Pressure as a control on the shortest interatomic distance of Mg (diamond)

Using PBE in the unnamed code, we look for the pressure that brings the shortest interatomic distance of Mg (diamond) to 2.760 Å, allowing a tolerance of 0.010 Å. It should be kept in mind that the calculations were restricted to -1, 0, 0.3, 0.7, 1.5, 3, 5, 7.5 and 10 GPa.

The first run, at 0 GPa, gives 2.975 Å. The current value is too high, and the physics offers a clear guide here: pressure usually brings the atoms closer together. Following this, the search turns to 1.5 GPa, where the value is 2.866 Å. From a linear estimate based on the last two runs, the target should lie near 2.96 GPa. A run at the nearest available setting, 3 GPa, gives 2.790 Å. That moved toward the target without reaching it. Continuing in the same direction to 5 GPa gives 2.716 Å. The settings 3 GPa and 5 GPa are neighbours in the available range, and the target of 2.760 Å lies between their results, yet neither result falls within the tolerance. The closest is 3 GPa, with 2.790 Å. A straight line between the two results would reach the target at about 3.81 GPa.